This search goes through 14 crystals that contain germanium to find one whose volume per atom is 13.345 Å³, within 0.600 Å³. Candidates are run one at a time with LAK in VASP. We already have the mean atomic mass for all candidates, as listed here.

| candidate | structure | mean atomic mass (u) |
|---|---|---|
| Li4GeO4 | Cmcm | 18 |
| WSiGe | Cmcm | 95 |
| ZrTiGe2O6 | Fm-3m | 38 |
| GeC | rock salt | 42 |
| GeSn | Fmmm | 96 |
| ZrGeO3 | cubic perovskite | 42 |
| TaWSi2Ge2 | Cmmm | 94 |
| NbWSi2Ge2 | Cmmm | 80 |
| SiGe2Sn3 | Cm | 88 |
| SiGeO4 | P-42_1m | 27 |
| Al4GeC2 | R3m | 29 |
| Cr6CdGe | Pm-3 | 62 |
| GeSnC2 | P-4m2 | 54 |
| GeSn | I-4m2 | 96 |

The search is guided by a trend seen in earlier results for crystals that contain germanium. Those with a higher mean atomic mass mostly also have a larger volume per atom. The first candidate is SiGeO4, and its volume per atom comes out as 8.695 Å³. The result is below the target. We move to a crystal with a higher mean atomic mass, GeC at 42 u, and obtain 10.349 Å³. The linear estimate from the last two results is a mean atomic mass of about 69 u. We take Cr6CdGe, the nearest candidate left with 62 u, and obtain 13.127 Å³. This is the crystal the search was looking for.